One candidate at a time, r2SCAN calculations in VASP give the effective electron mass of 12 crystals of space group I2_12_12_1, until one reaches 0.34 mₑ within 0.03 mₑ. The band gap of each candidate is known from earlier calculations:

| candidate | band gap (eV) |
|---|---|
| ScAgTeS | 1.348 |
| InAgTeS | 0.675 |
| MgZnC2N4 | 4.150 |
| GeSeS | 2.228 |
| ZnSnAsP | 0.755 |
| AlAgTeSe | 1.595 |
| GaAgSeS | 1.221 |
| HfSnS4 | 0.871 |
| LaGeNO2 | 0.430 |
| LaTiNO2 | 1.619 |
| GaAgTeS | 1.041 |
| InAgSeS | 0.620 |

The choice is guided by earlier results for crystals of space group I2_12_12_1: where the band gap is larger, the effective electron mass is mostly larger as well.

The search begins with ScAgTeS, at 0.74 mₑ. To lower the result, LaGeNO2 is chosen for its smaller band gap of 0.430 eV. It gives 0.35 mₑ. With the target of 0.34 mₑ met within tolerance, this crystal ends the search. In total, two runs were made.